Finding the pressure at which FeNi (P4/mmm) reaches a target mean nearest-neighbour distance

Here the pressure is varied until the mean nearest-neighbour distance of FeNi (P4/mmm) comes to 2.4193 Å, allowing 0.0005 Å either way. Each run is an EAM calculation in LAMMPS 22 Jul 2025. Only the following settings can be run: 0, 1.5, 3 and 6 GPa.

At 0 GPa the result is 2.4299 Å.

The value so far is too high. Since pressure usually brings the atoms closer together, the next setting to try is 3 GPa, which gives 2.4243 Å.

A linear estimate based on the last two runs suggests 5.7 GPa. The closest setting is 6 GPa, and the calculation there gives 2.4193 Å.

This is within tolerance. The answer is 6 GPa, with 2.4193 Å against the target of 2.4193 Å, found in three runs.